To find which of 15 crystals with the Heusler structure that contain tin has a lattice parameter a of 6.65 Å within 0.04 Å, I calculated the candidates one by one using MACE 0.3.16 at the MACE-MPA-0 level.

For all candidates the mean atomic mass is known beforehand, as shown here.

| candidate | mean atomic mass (u) |
|---|---|
| TiFe2Sn | 69.57 |
| CoAu2Sn | 142.90 |
| MnCo2Sn | 72.88 |
| HfPt2Sn | 171.84 |
| LiCo2Sn | 60.88 |
| NiPd2Sn | 97.56 |
| HfAu2Sn | 172.78 |
| Ni2CuSn | 74.91 |
| TiCo2Sn | 71.11 |
| MnRh2Sn | 94.87 |
| NiAg2Sn | 98.29 |
| TiPd2Sn | 94.85 |
| Cu2AgSn | 88.42 |
| Li2LaSn | 67.88 |
| TiRu2Sn | 92.18 |

Earlier results show a tendency among crystals with the Heusler structure that contain tin: a higher mean atomic mass mostly goes with a larger lattice parameter a. This served as a guide for the choice.

I began with TiRu2Sn, which gave 6.25 Å.

To bring the value up, I chose CoAu2Sn, whose mean atomic mass is higher at 142.90 u. Its result was 6.56 Å.

With the result too low, a higher mean atomic mass was called for, and HfPt2Sn (171.84 u) came next, giving 6.66 Å.

With this result inside the tolerance, this crystal is the one sought, found after three runs.